# W2O5 (Cmmm): setting the density by biaxial strain in the (001) plane

The task is to find the biaxial strain in the (001) plane at which the density of W2O5 (Cmmm) reaches 8.21 g/cm³, within 0.01 g/cm³. We answer this with optB88-vdW calculations in CP2K. Runs can only be done at the following settings: -0.5, 0, +0.5 and +1 %.

We start at +1 % and get 8.06 g/cm³. The result so far is too low. Since stretching a crystal usually lowers its density, the next run uses +0.5 %, which gives 8.14 g/cm³. From the last two runs, a linear estimate puts the target at roughly +0.06 %. We run at 0 %, as close as we can get, and obtain 8.22 g/cm³. That is close enough to 8.21 g/cm³, and the search ends after three runs.